## Adjusting the pressure to set the lattice parameter c of Ca2Zn3O5 (Immm)

In this section, the pressure was sought at which the lattice parameter c of Ca2Zn3O5 (Immm) reached 17.987 Å to within 0.010 Å. The runs were made with PBEsol in SIESTA 5.4.2. Only the settings 0, 4, 8 and 16 GPa were open to calculation.

Starting at 4 GPa, the calculation gave 18.068 Å. So far the result had been too high. It is known that pressure usually shortens the lattice parameters. The search therefore moved to 8 GPa, and this gave 17.993 Å. It fell within the tolerance, so the search stopped at this point.